The aim is to find the biaxial strain in the (0001) plane at which the volume per atom of Ti3NiS6 (R-3) reaches 17.137 Å³, to within 0.030 Å³. This is determined from calculations with PET-MAD-S 1.6 in UPET. Calculations are available only at -0.8, 0, +0.8 and +1.6 %.

Starting at 0 %, the result is 16.934 Å³. At this stage the result is too low. It is known that stretching a crystal usually gives it more volume, so the search moved to +1.6 %, which gave 17.311 Å³. The last two runs, joined by a straight line, reach the target at approximately +0.86 %. The next run is therefore at +0.8 %, which gives 17.123 Å³. This meets the target within the tolerance, so the search is complete after three runs.